**A search over the pressure for a target minimum direct gap of Rb3SbBr6 (Fm-3m)**

Using VASP at the r2SCAN level, I search for the pressure that brings the minimum direct gap of Rb3SbBr6 (Fm-3m) to 3.07 eV, with a tolerance of 0.01 eV. I could only run calculations at 0, 1.5, 3 and 6 GPa, so the answer is restricted to these settings.

My first run, at 0 GPa, gives 3.16 eV. My first result, obtained at one limit of the settings, exceeded the target. With only one direction left to explore, I ran 1.5 GPa next and obtained 3.12 eV. From a linear estimate based on the last two runs, I expect the target near 3.4 GPa. I run the closest available setting, 3 GPa, and obtain 3.08 eV. The result agrees with 3.07 eV within the tolerance, which concluded the search. In total I made three runs.

The table below lists all runs described above, in the order in which I performed them.

\begin{tabular}{lr}
\hline
pressure (GPa) & minimum direct gap (eV) \\
\hline
0 & 3.16 \\
1.5 & 3.12 \\
3 & 3.08 \\
\hline
\end{tabular}